CoPtSi2 (Pmc2_1): setting the transverse strain by strain along [100] under uniaxial stress

Our goal here: a transverse strain of 0.437 % for CoPtSi2 (Pmc2_1), within 0.090 %, by choosing the right strain along [100] under uniaxial stress. All runs are done with PET-OMat-S in UPET 0.3.1. You can pick from -2.4, -1.2, +1.2 and +2.4 %, and no other settings are possible for the runs.

The first run, at +1.2 %, gives -0.456 %. It helps to remember that a crystal that is stretched in one direction usually shrinks across it. Our value is too low, so -2.4 % is the next setting on the right side, and it gives 0.947 %. Fitting a straight line to the last two points gives about -1.1 %. The closest setting we can use is -1.2 %, with a result of 0.469 %. This value is close enough to the target, and we stop after three runs.

To keep track of what was done, the runs are summarised here in the order they were made.

```
strain (%)  transverse strain (%)
1.2                        -0.456
-2.4                        0.947
-1.2                        0.469
```